Finding a crystal with a wanted formation energy among crystals that contain selenium

We search 11 crystals that contain selenium for a formation energy of -0.1822 eV/atom, within 0.0300 eV/atom. Candidates are calculated one by one with SevenNet-0 in SevenNet.

The candidates and their known mean atomic mass are as follows.

```
candidate	structure	mean atomic mass (u)
Pb6TeSe5	P3m1	147.1
MgZn2Se3	Pmm2	65.3
Al3GaSe6	Cm	62.4
Hg3Se2S	I-4m2	132.0
HgSbSe2	R-3m	120.1
Ge4Te3Se	Pm-3m	94.0
Ag2HgGeSe2S2	Fmm2	88.9
Bi2SeO2	I4/mmm	105.8
Mn2HgTe2Se	P3m1	107.4
Li2TaNbSe6	R3	76.2
ZnAl2Se4	I-4	62.2
```

Among crystals that contain selenium, those with a higher mean atomic mass mostly have a higher formation energy, according to earlier results. The search follows this.

The first candidate is MgZn2Se3. Its formation energy comes out as -0.8899 eV/atom. This lies below the target. We move to a higher mean atomic mass and pick HgSbSe2 (120.1 u). It gives -0.1252 eV/atom. A straight line through the last two results puts the target at a mean atomic mass of about 116.0 u. The closest remaining candidate is Mn2HgTe2Se, at 107.4 u. It gives -0.1816 eV/atom. The target was -0.1822 eV/atom, and this crystal meets it. We stop after three runs.